To find where the maximum zone-centre phonon frequency without LO shift of HfSe2 (CdI2 type) equals 228.3 cm⁻¹ within 0.8 cm⁻¹, we vary the biaxial strain in the (0001) plane and calculate each setting with PBE+D3(BJ) in GPAW. We compute this quantity only at -1.6, -0.8, 0, +0.8 and +1.6 %.

We start at 0 % and obtain 220.1 cm⁻¹. Being too low, this result needs a second run to indicate the direction. At +0.8 %, we obtain 216.1 cm⁻¹. Drawing a straight line through the two latest results places the target at about -1.64 %. At the nearest setting, -1.6 %, we find 228.0 cm⁻¹. The result meets the tolerance, and no further runs are needed.

We summarize all of these runs below, in the order in which they were made.

```
strain (%)  max. phonon at Γ, no LO shift (cm⁻¹)
0                                          220.1
0.8                                        216.1
-1.6                                       228.0
```